On the pressure required for a given quasiparticle mass enhancement of CoAg (R-3m)

For CoAg (R-3m), the pressure is sought at which the quasiparticle mass enhancement comes to 4.420, within 0.070. Each run is a calculation with PBEsol+DMFT in w2dynamics 1.1.5 on the bands of Quantum ESPRESSO 7.5. The structures used here are those obtained from a previous relaxation with PBEsol. The DMFT results are for the paramagnetic state at 600 K. The set of settings at which calculations were possible is limited to 0, 2, 4, 6 and 8 GPa.

At 0 GPa, the initial run yields 5.691.

A value that is too high at an extreme setting leaves only one direction open. Accordingly, 2 GPa was examined next, and it gave 5.245.

A linear estimate from the last two runs places the target near 5.7 GPa. The closest setting that can be used is 6 GPa, and there the value is 4.623.

A straight line through the preceding two runs meets the target at approximately 7.3 GPa. Since 8 GPa is the nearest setting available, the calculation is made there, giving 4.384.

This lies within the tolerance around the target of 4.420, and the search ends after four runs.